## Strain along [100] under uniaxial stress as a control parameter for the density of TaCd2N3 (C2/m)

This section determines which strain along [100] under uniaxial stress brings the density of TaCd2N3 (C2/m) to 9.95 g/cm³ within 0.01 g/cm³, using PET-OMAD-S in UPET 0.3.1. Calculations are available only at 0, +0.8, +1.6 and +2.4 %.

A first calculation at +1.6 % yields 9.98 g/cm³. So far the value is too high. It is known that stretching a crystal usually lowers its density. The next run accordingly used +2.4 % and obtained 9.95 g/cm³. With this result inside the tolerance, the search is complete.